The pressure at which TiAl (P4/mmm) reaches a target product of resistivity and mean free path

The task: find the pressure at which TiAl (P4/mmm) has a product of resistivity and mean free path of 8.36 ×10⁻¹⁶ Ω m², to within 0.05 ×10⁻¹⁶ Ω m². We compute with r2SCAN in the unnamed plane-wave code. The set of possible settings consists of 0, 5, 10, 15 and 20 GPa and nothing in between.

The search begins at 10 GPa, which gives 8.55 ×10⁻¹⁶ Ω m². Since the value is too high and the direction unknown, we add a run at 15 GPa. It returns 8.33 ×10⁻¹⁶ Ω m². That is close enough to the target 8.36 ×10⁻¹⁶ Ω m², and the search ends. It takes two runs in total. If we interpolate between the runs, the value reaches exactly 8.36 ×10⁻¹⁶ Ω m² at about 14.32 GPa.